We want the biaxial strain in the (10-10) plane at which ZrTi4N5 (R-3m) has a volume per atom of 10.20 Å³. A deviation of up to 0.02 Å³ is acceptable. The calculations use LAK in VASP. Runs are available only at -0.8, 0, +0.8 and +1.6 %.

The search starts at 0 %, which gives 10.30 Å³. So far the value is too high. We know that stretching a crystal usually gives it more volume. The search therefore moves to -0.8 %. The result is 10.19 Å³. That result is close enough to the target of 10.20 Å³. The search stops here.